# Picking out one of the crystals of three elements by its Debye temperature

Here we search 11 crystals of three elements for one whose Debye temperature comes to 379.56 K within 10.00 K. Calculations with PET-OMat-S in UPET 0.3.1 are run for one candidate at a time.

We do not need to calculate the mean atomic mass, because it is already known for all candidates, and the table lists it.

<table>
<tr><th>candidate</th><th>mean atomic mass (u)</th></tr>
<tr><td>HfCoO3 (R-3)</td><td>57.08</td></tr>
<tr><td>MnFe2Pt (P-6m2)</td><td>90.43</td></tr>
<tr><td>Sn2Bi2Se5 (Cm)</td><td>116.69</td></tr>
<tr><td>RhRu3N (Pm-3m)</td><td>84.03</td></tr>
<tr><td>TaCo4Mo (F-43m)</td><td>85.44</td></tr>
<tr><td>MnFeB (P4/mbm)</td><td>40.53</td></tr>
<tr><td>Ti2CuRu (P4mm)</td><td>65.09</td></tr>
<tr><td>TaVNi6 (P2_1/m)</td><td>73.01</td></tr>
<tr><td>Zr3TaSi8 (C222)</td><td>56.61</td></tr>
<tr><td>Sc2ZrN3 (Immm)</td><td>37.19</td></tr>
<tr><td>Cu2AgRh (P2/m)</td><td>84.47</td></tr>
</table>

Our choice was guided by earlier results for crystals of three elements, which show that those with a higher mean atomic mass mostly have a lower Debye temperature.

1. The calculation for TaCo4Mo, the first candidate, gives 456.92 K.
2. The result is above the target. Following the rule of thumb, we turn to a higher mean atomic mass and try MnFe2Pt (90.43 u), which gives 386.35 K.

So this is the crystal that was sought, and the search ends at this point.